Which of the films with (0001) faces has the work function we want?

Our task is to find, among 15 films with (0001) faces, a crystal whose work function is 5.62 eV, within 0.10 eV. We use PBEsol in Quantum ESPRESSO and calculate one candidate after another. Here is the mean nearest-neighbour distance for each candidate, as found in earlier calculations:

| candidate | crystal structure | film | mean nearest-neighbour distance (Å) |
|---|---|---|---|
| Co3Si(0001) | P6_3/mmc | 3.9 Å | 2.395 |
| RbSn3(0001) | – | 8 Å, Rb at the surface | 3.125 |
| W2Mo5(0001) | R-3m | 19.0 Å | 2.638 |
| Sc2S2O(0001) | – | 7 Å, S at the surface | 2.316 |
| Tc(0001) | hcp | 4.4 Å | 2.521 |
| Mg(0001) | hcp | 10.3 Å | 3.179 |
| NbSi2(0001) | P6_422 | 11.0 Å | 2.572 |
| TlMo3Te3(0001) | P6_3/m | 4.6 Å | 2.740 |
| TaGe2(0001) | P6_222 | 13.5 Å | 2.608 |
| TiNiO3(0001) | R-3 | 13.6 Å | 1.884 |
| VSi2(0001) | P6_222 | 6.3 Å | 2.470 |
| Li(0001) | hcp | 20.0 Å | 2.997 |
| LiAu(0001) | – | 10 Å, Au at the surface | 2.584 |
| Fe3Ni2(0001) | R-3m | 8.1 Å | 2.320 |
| RbBa2Sn9(0001) | – | 8 Å, Ba at the surface | 3.152 |

Here is a helpful pattern from earlier results: among films with (0001) faces, the work function mostly falls as the mean nearest-neighbour distance rises. So we let the mean nearest-neighbour distance guide our choice.

We begin with VSi2(0001), and the result is 4.25 eV. That is too low, so next we try a crystal with a smaller mean nearest-neighbour distance: TiNiO3(0001), whose mean nearest-neighbour distance is 1.884 Å. It gives 6.70 eV. We are above the target, which points to a larger mean nearest-neighbour distance. The next candidate is Fe3Ni2(0001), with a mean nearest-neighbour distance of 2.320 Å, and it gives 3.93 eV. We are below the target, which points to a smaller mean nearest-neighbour distance. The next candidate is Sc2S2O(0001), with a mean nearest-neighbour distance of 2.316 Å, and it gives 5.66 eV. This is the one we were after, with the target of 5.62 eV met, and the search ends after four runs.